Which of 11 crystals of space group Fmmm has a maximum atomic spin moment of 2.16 μB, to within 0.10 μB? To answer this, the maximum atomic spin moment is calculated for one candidate at a time, with PBE in VASP. Each candidate's mean nearest-neighbour distance, known from earlier work of this kind, is given in the table that follows.

```
candidate	mean nearest-neighbour distance (Å)
In2Fe	2.7548
Fe2Co	2.4490
MnSnBi	2.9071
MnFe2	2.4322
CoPdB	2.2425
Co	2.3918
CoNiB	2.1221
MnFeB	2.1412
Mn2AlIn3Co2	2.7220
NbFeB	2.3078
Co2PbCO	2.0270
```

The choice is guided by earlier results for crystals of space group Fmmm, in which those with a larger mean nearest-neighbour distance mostly have a larger maximum atomic spin moment as well.

For the first candidate, CoNiB, the maximum atomic spin moment comes out at 0.71 μB.

That is too low, so the next candidate is a crystal with a larger mean nearest-neighbour distance: Fe2Co, whose mean nearest-neighbour distance is 2.4490 Å. It gives 2.53 μB.

Assuming a straight line through the last two results gives an estimated mean nearest-neighbour distance of 2.3825 Å. Of the candidates still open, Co, with 2.3918 Å, is closest. It gives 1.47 μB.

From the last two results, a straight line suggests a mean nearest-neighbour distance of about 2.4290 Å. The remaining candidate closest to this is MnFe2 (2.4322 Å), giving 2.15 μB.

The result fits the target, so this is the crystal in question. In all, four runs were made.